The density of Fe3Co5 (Amm2) should come to 9.08 g/cm³, within 0.01 g/cm³. Calculations in UPET with PET-OMat-S show at which share of Co replaced by Ni this happens. Runs are possible only at 0, 20, 60, 80 and 100 %.

Starting at 20 %, the calculation returns 8.94 g/cm³.

The value lies below the target, and a single point gives no direction. We therefore try 60 % and get 9.01 g/cm³.

A linear estimate places the target at about 100 %. Since 100 % is the nearest available setting, the next run uses it and gives 9.08 g/cm³.

This meets the target of 9.08 g/cm³ within the tolerance, and the search stops.

All runs described above appear here in the order of their execution.

```
share replaced (%),density (g/cm³)
20,8.94
60,9.01
100,9.08
```